The question is which of 12 lead-doped crystals has a substitution energy of 7.621 eV, within 0.300 eV. The substitution energy is calculated with r2SCAN in the unnamed code, for one candidate at a time. Below, the distance to the site's neighbours of each candidate is given. All values stem from earlier calculations.

| candidate | crystal structure | defect | mean distance to neighbours (Å) |
|---|---|---|---|
| Zn3Al2SnO8 | Cm | Pb-doped, cell of 28 atoms | 2.191 |
| MgPt5P | P4/mmm | Pb-doped, cell of 28 atoms | 2.873 |
| InTe | rock salt | Pb-doped, cell of 32 atoms | 3.183 |
| InAgS2 | Fdd2 | Pb-doped, −1% biaxial strain in the (110) plane, cell of 32 atoms | 2.811 |
| Ag2SiTe3 | Cmc2_1 | Pb-doped, cell of 36 atoms | 3.160 |
| Y3In2N5 | R-3m | Pb-doped, cell of 30 atoms | 2.499 |
| AlGaIn2Sb4 | P3m1 | Pb-doped, −2.4% biaxial strain in the (0001) plane, cell of 32 atoms | 2.907 |
| Al4Ga3P7 | R3m | Pb-doped, cell of 42 atoms | 2.667 |
| La2O3 | P-3m1 | Pb-doped, cell of 45 atoms | 2.590 |
| Zr5HfN6 | P-1 | Pb-doped, cell of 24 atoms | 2.483 |
| Ga2Te5 | I4/m | Pb-doped, cell of 56 atoms | 2.996 |
| In3Pd2 | P-3m1 | Pb-doped, cell of 30 atoms | 2.816 |

Earlier results for lead-doped crystals show that those with a larger distance to the site's neighbours mostly have a lower substitution energy. This guides the choice.

Pb-doped Al4Ga3P7 is the first candidate. Its substitution energy is 2.386 eV.

This lies below the target. A crystal with a smaller distance to the site's neighbours is tried next: Pb-doped Zn3Al2SnO8, at 2.191 Å. The result is 7.464 eV.

The value is close enough to 7.621 eV. This crystal is therefore the answer.